Searching crystals that contain oxygen for a wanted volume per atom

There are 9 crystals that contain oxygen to choose from. We look for one with a volume per atom of 9.671 Å³, within 0.200 Å³. The volume per atom is calculated with SevenNet-0 in SevenNet, one candidate at a time. The following table gives the known mean atomic mass of every candidate.

```
candidate  structure  mean atomic mass (u)
Sr2ZrPbO6       Amm2                 56.97
Mg3ZnO4        Pm-3m                 25.29
YAlIn2O6          R3                 44.15
GaInO3      P6_3/mmc                 46.51
LaLu2BiO6      P-3m1                 79.38
Ba2TiPbO6     P4/mmm                 62.57
MoTe2O9         Cmmm                 41.26
LiTa2AgO6       Cmmm                 57.27
ZnO        rock salt                 40.69
```

Among crystals that contain oxygen, a higher mean atomic mass mostly goes with a larger volume per atom. This is known from earlier results. It guides the choice of candidates.

We begin with MoTe2O9, which gives 15.107 Å³. The result is above the target. The next candidate should have a lower mean atomic mass. We take Mg3ZnO4, whose mean atomic mass is 25.29 u. It gives 9.788 Å³. This is the crystal we were looking for. The search stops here.